The aim is to find the biaxial strain in the (0001) plane that brings the strain normal to the plane of Bi2TeI (R-3m) to 0.9 % within 0.2 %, using PBE+D3(BJ) calculations performed in VASP 6.6.1. The available runs are restricted to the settings -1.5, -0.75, +0.75 and +1.5 %.

The initial run is made at +1.5 % and gives -1.9 %.

As the current value is too low and a crystal that is stretched in a plane usually gets thinner across it, the search moves to -0.75 %. The result there is 1.0 %.

This lies within the tolerance, and the search is complete after two runs.